Finding the biaxial strain in the (001) plane at which Fe3CoNi7Pd (Pmm2) reaches a given volume per atom

For Fe3CoNi7Pd (Pmm2), a volume per atom of 11.56 Å³ is wanted, with a tolerance of 0.01 Å³. The biaxial strain in the (001) plane is changed from run to run, and the volume per atom is calculated each time with PET-OMat-S in UPET. Calculations can be run only at the following settings: -0.75, 0, +0.75 and +1.5 %.

The first run is made at 0 %, and a value of 11.41 Å³ is obtained. So far the result is too low. It is known that stretching a crystal usually gives it more volume. Accordingly, +0.75 % is tried next, and 11.49 Å³ is obtained.

A straight line through the last two runs reaches the target at about +1.41 %. The nearest setting available is +1.5 %, where 11.56 Å³ is obtained. The target is therefore met within the tolerance, and the search ends here after three runs.